**Adjusting the strain along [100] under uniaxial stress to set the volume per atom of Al2GaIn3Sb6 (Cm)**

To find the strain along [100] under uniaxial stress for which the volume per atom of Al2GaIn3Sb6 (Cm) equals 32.03 Å³ within 0.03 Å³, we run a series of SevenNet-l3i5+D3(BJ) calculations in SevenNet 0.13.0. Runs can be carried out at -2.4, -1.2, 0, +1.2 and +2.4 % but not in between or beyond these settings.

Our first run is at 0 % and gives 31.77 Å³. So far the value is too low. Since stretching a crystal usually gives it more volume, the next run moves to the side that this points to, with +2.4 %, and gives 32.04 Å³. The result falls within the tolerance, which completes the search in two runs.